Lattice parameter c of NiCu2Pt (C2/m) as a function of pressure

Task: find the pressure that brings the lattice parameter c of NiCu2Pt (C2/m) to 4.4423 Å (tolerance 0.0020 Å). Method: PBE, program: the unnamed code. Only the following settings are available for calculation: 0, 1.5, 3 and 4.5 GPa.

A first calculation at 0 GPa returns 4.4652 Å. The last result is too high, and pressure usually shortens the lattice parameters. Accordingly, 3 GPa is tried next. It yields 4.4412 Å. The deviation from the target 4.4423 Å is within the tolerance. The search ends here.